The question was which of 13 films with (0001) faces had a maximum atomic spin moment of 1.578 μB, within 0.060 μB. The maximum atomic spin moment was calculated with LDA in SIESTA, one candidate at a time. The atomic positions and cells had been relaxed with PBEsol before the present calculations were made.

Previous calculations supplied the density of states near the Fermi level of all candidates, which are set out in the following table.

```
candidate     crystal structure                     film  DOS within 0.2 eV of the Fermi level (states/eV per atom)
Co(0001)                      –  10 Å, Co at the surface                                                       1.00
Fe2Co3(0001)                  –  10 Å, Fe at the surface                                                       1.23
Co3Rh2(0001)                  –  10 Å, Rh at the surface                                                       1.51
NiPtRh(0001)                  –  13 Å, Rh at the surface                                                       1.58
NiPtIr(0001)                  –  13 Å, Ir at the surface                                                       1.75
NiPdPt(0001)                  –  13 Å, Pd at the surface                                                       1.72
Co3Ir2(0001)                  –  10 Å, Ir at the surface                                                       1.33
Fe2Ni(0001)           CdI2 type                   12.1 Å                                                       1.28
NiPt2(0001)                   –  13 Å, Pt at the surface                                                       1.65
VGe2(0001)               P6_222                   10.9 Å                                                       0.82
CoNi3(0001)            P6_3/mmc                    8.0 Å                                                       1.44
CoRu(0001)                    –   9 Å, Co at the surface                                                       1.37
Mn3Sn(0001)            P6_3/mmc                    6.4 Å                                                       1.55
```

For films with (0001) faces, earlier work had found that the maximum atomic spin moment tended to be smaller when the density of states near the Fermi level was higher. This served as a guide in choosing candidates.

Starting with CoNi3(0001), the calculation gave 1.712 μB.

The value lay above the target. The next candidate therefore had a higher density of states near the Fermi level: Co3Rh2(0001), with 1.51 states/eV per atom, which gave 1.597 μB.

The crystal examined last was accordingly the one being looked for.